### Screening crystals that contain yttrium for a target Debye temperature

Which of these 15 crystals that contain yttrium has a Debye temperature of 726.2 K, within 20.0 K? The Debye temperature is calculated with PBEsol in VASP 6.6.1, one candidate at a time. Here is the mean nearest-neighbour distance for each candidate, taken from earlier calculations.

| candidate | mean nearest-neighbour distance (Å) |
|---|---|
| Y4PS3 (Pm-3m) | 2.7473 |
| YAl2InN4 (P2/m) | 2.1368 |
| YBiO3 (P3m1) | 2.3069 |
| Y3MgN (Pm-3m) | 2.6104 |
| YTiN2 (P4/mmm) | 2.2649 |
| YGa3 (Cu3Au type) | 2.9759 |
| Y3CuAu2 (P-3m1) | 2.9902 |
| YScN2 (C2/m) | 2.2973 |
| YGa2InN4 (P2/m) | 2.1597 |
| YAgS2 (P3m1) | 2.5286 |
| YPt3 (Cu3Au type) | 2.8725 |
| Y4BiAs3 (Pm-3m) | 2.9418 |
| YScAl2N4 (P2/m) | 2.1414 |
| LuYZnOs (F-43m) | 2.9315 |
| Y2O3 (R-3c) | 2.2235 |

For crystals that contain yttrium, earlier results point to a rule: a larger mean nearest-neighbour distance usually means a lower Debye temperature. That guides the choice of candidates. The search begins with YGa3, at 320.8 K. The result is below the target, so the next candidate should have a smaller mean nearest-neighbour distance. YScN2, with 2.2973 Å, comes out at 723.9 K. So this is the crystal we were looking for.